**GeO2 (P4_12_12): finding the right share of Ge replaced by Si for a target band gap**

So for GeO2 (P4_12_12), we're looking for the share of Ge replaced by Si where the band gap comes out at 3.2 eV, within 0.1 eV. The runs are PBE, done in GPAW. Runs are possible at 0, 25, 50, 75 and 100 %. That's the full list.

Let's begin at 75 %. We get 4.5 eV. That's too high. One run doesn't tell us which way to go. So we try 100 % next. It gives 5.5 eV. Draw a straight line through the last two runs. It hits the target at about 43 %. The nearest setting we can use is 50 %. There we get 4.1 eV. A linear estimate from the last two runs says about 18 %. Closest available is 25 %. It gives 3.5 eV. Right direction, too small a step. Next is 0 %. Result: 3.1 eV. That is close enough to 3.2 eV. The search is done after five runs.